Let's find which biaxial strain in the (001) plane brings the volume per atom of CsRb3Se6 (Cm) to 31.8 Å³, within 0.1 Å³. The calculations use PBEsol in VASP. Runs exist for -4.5, -3, -1.5 and 0 %. Those are the only settings we can pick from.

At 0 %, the first calculation comes out at 33.1 Å³. The value so far is too high. We know that stretching a crystal usually gives it more volume, so the next setting should lie on the side that corrects this. That points to -1.5 %, which gives 32.6 Å³. A linear estimate from the last two points puts the target near -3.9 %. So we go to -4.5 %, the closest available setting, and get 31.8 Å³. This is close enough to the target of 31.8 Å³, and we can stop.